Which of 8 films with (11-20) faces has an electron affinity of 3.044 eV, within 0.060 eV? Calculations in the unnamed plane-wave code with HSEsol answer this, one candidate after another. The crystal structures had been relaxed beforehand with a different method, r2SCAN.

The band gap of every candidate is known from earlier calculations. It is shown below.

```json
[
  {"candidate": "In5Sb2AsP2(11-20)", "crystal structure": "R3m", "film": "4.4 Å", "band gap (eV)": 2.04},
  {"candidate": "Ga4SbAsP2(11-20)", "crystal structure": "R3m", "film": "10.2 Å", "band gap (eV)": 1.16},
  {"candidate": "Si3Sn(11-20)", "crystal structure": "P3m1", "film": "6.0 Å, H-capped", "band gap (eV)": 2.66},
  {"candidate": "In4CdSb4S(11-20)", "crystal structure": "R3m", "film": "6.8 Å", "band gap (eV)": 0.91},
  {"candidate": "Y2GaInN4(11-20)", "crystal structure": "R-3m", "film": "5.0 Å", "band gap (eV)": 0.76},
  {"candidate": "Cs2O(11-20)", "crystal structure": "R-3m", "film": "6.2 Å", "band gap (eV)": 1.71},
  {"candidate": "NaCrS2(11-20)", "crystal structure": "R-3m", "film": "7.1 Å", "band gap (eV)": 1.46},
  {"candidate": "Ga2BSbAs2(11-20)", "crystal structure": "P3m1", "film": "5.8 Å", "band gap (eV)": 0.58}
]
```

Earlier results for films with (11-20) faces show a pattern. Those with a larger band gap mostly have a smaller electron affinity. This guides our choice among them.

1. First, Si3Sn(11-20) is calculated. Its electron affinity is 2.838 eV.
2. The value is too low. We therefore choose a crystal with a smaller band gap. That crystal is Cs2O(11-20), with 1.71 eV. It gives 1.206 eV.
3. Cs2O(11-20) did not bring the value closer to the target. The rule of thumb fails in this case. So the band gap does not settle everything. We go on with the search. Since the result is too low, the next candidate has a smaller band gap. It is Y2GaInN4(11-20), whose band gap is 0.76 eV. The calculation gives 3.046 eV.

The result lies within the tolerance. So this is the crystal sought.